A Debye temperature of 546.8 K, with a tolerance of 10.0 K, is to be found among 11 crystals of space group P-6m2. Each candidate is calculated separately with PBEsol in the unnamed plane-wave code.

Values of mean atomic mass are known in advance for all candidates and are shown below.

| candidate | mean atomic mass (u) |
|---|---|
| TiNbCo6 | 61.80 |
| Zr2TiNbN4 | 47.41 |
| HfAlC2 | 57.37 |
| CoCu2Ag | 73.47 |
| Ag2AuPd | 129.78 |
| Mo2SbP | 86.16 |
| LuGaIn2O6 | 57.03 |
| TaRh6Mo | 111.80 |
| HfMo3N4 | 65.30 |
| InCuAu2 | 143.08 |
| TiTa2CN2 | 74.97 |

The choice was guided by a trend seen in earlier results for crystals of space group P-6m2: a higher mean atomic mass mostly comes with a lower Debye temperature.

The first candidate is TaRh6Mo, for which a Debye temperature of 470.7 K is obtained.

To bring the result up, Mo2SbP was tried, having a lower mean atomic mass of 86.16 u. It gives 451.4 K.

Against expectation from mean atomic mass, the result for Mo2SbP is further off. Thus mean atomic mass is not all that counts, and the search proceeds. To bring the result up, HfMo3N4 was tried, having a lower mean atomic mass of 65.30 u. It gives 550.5 K.

The result lies within tolerance, so this is the crystal being searched for.